## Finding the biaxial strain in the (0001) plane at which Se (P3_121) reaches the wanted volume per atom

At which biaxial strain in the (0001) plane does the volume per atom of Se (P3_121) come to 23.7 Å³, within 0.1 Å³? We answer this with PBE+D3(BJ) calculations in VASP. The available settings are limited to -2, -1, 0, +1 and +2 %.

Run 1 at 0 % gives 24.4 Å³.

It is known that stretching a crystal usually gives it more volume. With the value too high, the next setting is -2 %, and it gives 23.7 Å³. That lies within tolerance of the target of 23.7 Å³. The search ends after two runs.